# On locating a prescribed ionisation energy among films that contain nitrogen

The following question is considered: which of 15 films that contain nitrogen has an ionisation energy of 5.19 eV, within 0.10 eV? The ionisation energy is obtained with PBE in Quantum ESPRESSO, one candidate after another. For each candidate, the band gap has already been calculated. The values are given below.

| candidate | crystal structure | film | band gap (eV) |
|---|---|---|---|
| ScAlGaN3(11-20) | P3m1 | 9.2 Å | 1.125 |
| Al2Ga2SbP2N(11-20) | – | 8 Å, N at the surface | 1.293 |
| Ca3BN3(110) | P4/mmm | 12.6 Å | 0.743 |
| In3AsPN(11-20) | P3m1 | 8.1 Å | 0.557 |
| Sn3N4(0001) | P6_3/m | 6.9 Å | 0.266 |
| LiSiNO(100) | Pca2_1 | 7.9 Å | 3.518 |
| SrMg2N2(11-20) | P-3m1 | 3.6 Å | 0.504 |
| ScAl2N3(10-10) | P-3m1 | 9.1 Å | 1.291 |
| LiZnN(110) | half-Heusler | 8.7 Å | 0.559 |
| Al3GaPN3(11-20) | P3m1 | 4.9 Å | 1.387 |
| Ga2InN3(100) | Cmc2_1 | 5.0 Å | 1.104 |
| Sc5AlN6(100) | C2/m | 6.7 Å | 0.491 |
| Si2CN4(100) | Aea2 | 13.8 Å | 3.756 |
| ScAl2Ga3N6(10-10) | P31m | 9.8 Å | 2.199 |
| AlGaIn2N4(010) | Cm | 8.4 Å | 0.816 |

Among films that contain nitrogen, earlier results indicate that the ionisation energy is mostly higher where the band gap is larger. The candidates are selected with this in mind.

The search begins with Ca3BN3(110), and its ionisation energy is found to be 2.77 eV.

This result is too low, so a crystal with a larger band gap is taken next: ScAl2Ga3N6(10-10), with a band gap of 2.199 eV. It gives 5.93 eV.

To lower the result, a crystal with a smaller band gap is required, and Al3GaPN3(11-20), with 1.387 eV, is selected. It gives 5.11 eV.

The target of 5.19 eV is met within the tolerance, and the search among the crystals ends here.